### Finding the biaxial strain in the (110) plane that gives YInF6 (P4/mmm) a wanted minimum direct gap

Our aim is to tune the biaxial strain in the (110) plane until the minimum direct gap of YInF6 (P4/mmm) equals 4.900 eV within 0.008 eV, with every step computed using PBEsol in the unnamed code. The settings available for the runs are limited to -1.5, -0.75, 0, +0.75 and +1.5 %.

A first calculation at 0 % returns 4.878 eV.

The result is too low, but a single run leaves the direction open. A second calculation at -0.75 % gives 4.899 eV. This lies within the tolerance of the target, so the search ends here.